## Dependence of the ionisation energy of Al2GaAs3 (Imm2) on thickness of a film with (100) faces

At which thickness of a film with (100) faces does the ionisation energy of Al2GaAs3 (Imm2) equal 5.232 eV, within 0.005 eV? PBE calculations in VASP are used to answer this. Runs are available at 4.1, 6.1, 8.1 and 10.2 Å and at no intermediate or further settings.

At 6.1 Å, the first calculation gives 5.245 eV. The result is too high. A second run at 8.1 Å is needed to see the direction of the change and gives 5.232 eV. This is sufficiently close to the target of 5.232 eV, so the search ends after two runs.